Finding the pressure at which TaNbC2 (P-6) reaches a set volume per atom

We look for the pressure that brings the volume per atom of TaNbC2 (P-6) to 12.128 Å³, within 0.020 Å³, calculating each setting with PET-OMat-S in UPET 0.3.1. Only the settings 0, 2.5, 5, 7.5 and 10 GPa are available, so the search is limited to these values.

Run one is at 0 GPa. It gives 12.365 Å³.

Because pressure lowers the volume per atom and the current value is too high, the next setting to try is 2.5 GPa. This yields 12.243 Å³.

The linear estimate from the last two runs puts the target near 4.9 GPa. We run at 5 GPa, the closest setting available, and get 12.130 Å³.

This is within the tolerance, so the search ends here.